To see where the volume per atom of Cd5Se2S3 (R3m) comes to 26.327 Å³ within 0.020 Å³, I varied the biaxial strain in the (11-20) plane and calculated each case with PET-MAD-S 1.6 in UPET 0.3.1. The settings available to me are -1.5, -1, -0.5 and 0 %, and nothing in between.

I started at 0 % and got 26.689 Å³. The last result was too high, and since stretching a crystal usually gives it more volume, −0.5 % was the sensible next setting. That run gave 26.569 Å³. A linear estimate from the two latest runs gives about −1.51 %. The nearest available setting is −1.5 %, and there the result was 26.337 Å³. This meets the target of 26.327 Å³ within the tolerance, and I ended the search after three runs.

For reference, this table lists every run from above in the order it was made.

```
strain (%)  volume per atom (Å³)
0                         26.689
−0.5                      26.569
−1.5                      26.337
```